**Adjusting pressure to reach a target lattice parameter a in ZrH2 (I4/mmm)**

The aim is to find the pressure that brings the lattice parameter a of ZrH2 (I4/mmm) to 3.4730 Å, within a tolerance of 0.0030 Å. The calculations are carried out with LDA in ABINIT 10.8.3. Calculations could be carried out only at the following settings: 0, 5, 10 and 15 GPa.

At 0 GPa, the result was 3.4987 Å.

Since the value so far is too high and pressure usually shortens the lattice parameters, the search continued with 5 GPa. This run gave 3.4734 Å. This result falls within the accepted tolerance around the target of 3.4730 Å. No further setting was tested.